Target: effective electron mass of 0.22 mₑ (tolerance 0.02 mₑ). Candidates: 13 crystals that contain lead. Method: MS2, VASP, one candidate per run. The calculations use structures previously relaxed with PBEsol. The table lists the band gap of every candidate, taken from earlier calculations.

| candidate | structure | band gap (eV) |
|---|---|---|
| TiSnPb2O6 | Pmm2 | 2.367 |
| BaHf2PbO6 | P4/mmm | 3.603 |
| Si4PbC5 | I-4 | 2.205 |
| Sr2TiPbO6 | P4/mmm | 1.510 |
| BaCu4PbO4 | I-4m2 | 1.449 |
| Cs4Pb4Br11Cl | Pm | 3.126 |
| NbPb2BiO6 | Pmm2 | 1.492 |
| BaSn2PbO6 | Pmm2 | 1.482 |
| SiSnPb2O6 | R-3 | 1.770 |
| HfTiPb2O6 | P4/mmm | 2.344 |
| CdPbSe2 | Cm | 0.697 |
| Pb2SeS | Fd-3m | 0.341 |
| CsPbBrCl2 | Pmn2_1 | 3.340 |

For crystals that contain lead, earlier results indicate that the effective electron mass is mostly larger where the band gap is larger. Candidates are selected accordingly.

First calculated: NbPb2BiO6, with an effective electron mass of 0.57 mₑ. Since the value is above the target, CdPbSe2 is chosen for its smaller band gap (0.697 eV). Result: 0.21 mₑ. The crystal sought has been found, after two runs.